The search covers 12 sheets that contain selenium. Its aim is an interlayer binding energy of 0.58 J/m², within 0.02 J/m². Each step is one calculation with PBE+D3(BJ) in GPAW 26.7.0. Earlier calculations provide the layer spacing for all candidates. The table gives them.

```
candidate                           form  layer spacing (Å)
Al2SeS            turned 180°, Se over S             8.5787
SnSeS            turned 180°, Se over Se             5.9024
GaInSeS       parallel, Se over a hollow             8.0283
Y2Te2Se              parallel, Te over Y            10.2094
GaSbSe2S          turned 180°, Se over S             9.8641
NiPtSe2          turned 180°, Se over Se             6.3331
WTeSe                parallel, Se over W             6.6210
GaInSe2          turned 180°, Se over Se             8.8669
In2SeS     turned 180°, Se over a hollow             8.1517
PtSeS               parallel, Se over Se             4.8626
Sb2Te2Se         turned 180°, Se over Te            10.8981
GeSeS            turned 180°, Se over Se             5.7977
```

This search draws on earlier results for sheets that contain selenium. In those, the interlayer binding energy was mostly lower when the layer spacing was larger. The next candidate is chosen accordingly.

1. The calculation for Y2Te2Se comes first. Its interlayer binding energy is 0.33 J/m².
2. A result that is too low calls for a smaller layer spacing. The candidate WTeSe has 6.6210 Å. It yields 0.59 J/m².

This crystal is the one that was looked for.